For AlN (wurtzite), we search for the biaxial strain in the (10-10) plane that gives a band gap of 6.02 eV within 0.01 eV. The runs use G0W0@PBE in VASP. The structures come from an earlier relaxation with LDA. Calculations are available only at -0.8, 0, +0.8 and +1.6 %.

We start at 0 %. This gives 6.11 eV.
The result is too high. To find the direction, we run at +1.6 % and obtain 5.93 eV.
The last two runs suggest, by a straight line, about +0.80 %. The closest setting we can use is +0.8 %. It yields 6.02 eV.
It matches the target of 6.02 eV within the tolerance. No further runs are needed.

The following table gives every run in sequence.

```
strain (%),band gap (eV)
0,6.11
1.6,5.93
0.8,6.02
```